To find a crystal with an elastic constant C11 of 125 GPa, within 8 GPa, candidates from a set of 11 crystals that contain arsenic are calculated one by one. The calculations use PBE in VASP. Previous calculations provide the volume per atom of each candidate. They are summarised in the table below.

```
candidate       structure  volume per atom (Å³)
Al2GaSbAs2           P3m1                25.849
CsBa2AsCl2          P-6m2                39.657
Li3As               Fm-3m                14.402
Zr4Co4Sb3As         P-43m                18.341
AlIn2SbAs2          I-4m2                29.470
Al4Sb2AsP             R3m                26.052
Ni2SbAs             P-6m2                16.115
MnAs2O6             P-31m                10.877
In3AsP2              P3m1                27.491
MnPtAs       half-Heusler                18.083
GaAlAs2               R3m                23.666
```

Among crystals that contain arsenic, earlier results suggest that the elastic constant C11 mostly falls as the volume per atom rises. The search uses this to choose the next candidate.

In3AsP2 is calculated first, with a result of 99 GPa. To bring the result up, the search picks a crystal with a smaller volume per atom: Al2GaSbAs2 (25.849 Å³). It gives 105 GPa. That is below the target. The next candidate therefore has a smaller volume per atom: Zr4Co4Sb3As, at 18.341 Å³, which gives 266 GPa. Too high, so the next choice is GaAlAs2, whose volume per atom is larger (23.666 Å³). The result is 125 GPa. With this result the search is complete. It took four runs in total.